### Searching among crystals that contain copper for a target Debye temperature

Which of 10 crystals that contain copper has a Debye temperature of 192.14 K, within 7.00 K? The Debye temperature is calculated for one candidate at a time, with PET-OMat-S in UPET. The following table gives the known mean atomic mass of every candidate.

\begin{tabular}{lr}
\hline
candidate & mean atomic mass (u) \\
\hline
HfTiCuP3 (Pmm2) & 64 \\
LiMn2CuO4 (P-1) & 31 \\
TaCu (CsCl type) & 122 \\
Co3CuAg2Sn2 (Pmm2) & 87 \\
CoNiCu2 (Imm2) & 61 \\
CaCuBi (half-Heusler) & 104 \\
CuAgPdSn (P2\_1) & 99 \\
NiCuAg (P3m1) & 77 \\
Hf2CoCuGe2 (R3m) & 104 \\
ZrCu (CsCl type) & 77 \\
\hline
\end{tabular}

The choice is guided by earlier results for crystals that contain copper, which show that those with a higher mean atomic mass mostly have a lower Debye temperature. We begin with NiCuAg, which gives 319.57 K. The value is above the target, which points to a higher mean atomic mass. Accordingly, CaCuBi (mean atomic mass 104 u) is calculated and gives 225.12 K. This is too high, so a crystal with a higher mean atomic mass is chosen next: TaCu, with a mean atomic mass of 122 u. It gives 187.72 K. With this value the target of 192.14 K is met within the tolerance, and this crystal is taken as the one sought.